The bulk modulus is to be calculated, candidate by candidate, for 10 crystals with the fluorite structure until one matches 181.59 GPa within 6.00 GPa. All runs use PBE in GPAW. Earlier calculations give the mean nearest-neighbour distance of each candidate:

| candidate | mean nearest-neighbour distance (Å) |
|---|---|
| NiCu2 | 2.38 |
| SnH2 | 2.33 |
| BaCl2 | 3.20 |
| SnO2 | 2.22 |
| LuH2 | 2.17 |
| PtSn2 | 2.83 |
| CaCl2 | 2.92 |
| NiPt2 | 2.50 |
| FeSi2 | 2.34 |
| TiO2 | 2.09 |

Guided by earlier results for crystals with the fluorite structure, in which the bulk modulus is mostly lower where the mean nearest-neighbour distance is larger, the search proceeds accordingly.

1. The first candidate is BaCl2, with a bulk modulus of 29.72 GPa.
2. The value is too low. Next comes NiPt2, with a smaller mean nearest-neighbour distance of 2.50 Å, giving 180.38 GPa.

This crystal meets the target of 181.59 GPa within the tolerance, so the search stops here.